We look for the strain along [100] under uniaxial stress that brings the volume per atom of Si2GeN4 (Imma) to 9.027 Å³, with a tolerance of 0.009 Å³. The calculations use CHGNet 0.3.0 as implemented in the chgnet package. We can run calculations at -1.2, 0, +1.2 and +2.4 %, and at no other settings.

A first calculation at 0 % yields 9.089 Å³. It is well established that stretching a crystal usually gives it more volume. With the current value too high, the sensible next choice is -1.2 %, and it yields 9.026 Å³.

That is within the tolerance, so the search stops here. Interpolated between the runs, the exact target of 9.027 Å³ falls at approximately -1.18 %.